This section locates the pressure at which the calculated change in volume per atom of H2C3S2 (P2_1/c) equals −16.44 %, within 0.60 %. All runs use r2SCAN+D3(BJ) in the unnamed code. Calculations are available only at 1.5, 3, 4.5 and 6 GPa.

At 6 GPa, the initial calculation yields −19.56 %.

The first run used a setting at one end of the available range and gave a value below the target, so only settings on one side remain. The next run, at 4.5 GPa, gives −16.86 %. This lies within the tolerance, and the search ends after two runs.